TaZn2 (cubic Laves): uniaxial stress against strain along [111] under uniaxial stress

Task: find the strain along [111] under uniaxial stress at which the uniaxial stress of TaZn2 (cubic Laves) reaches 2.5 GPa, within 0.3 GPa. Calculations with PBE in SIESTA. Runs are available only at -1, -0.5, +0.5 and +1 %.

At -0.5 %: -1.3 GPa. +1 % was chosen next because more stretching needs more tensile stress and the value so far is too low. It gives 2.6 GPa. That meets the tolerance. No further runs needed. Exactly 2.5 GPa would lie near +0.962 %, interpolating between the runs.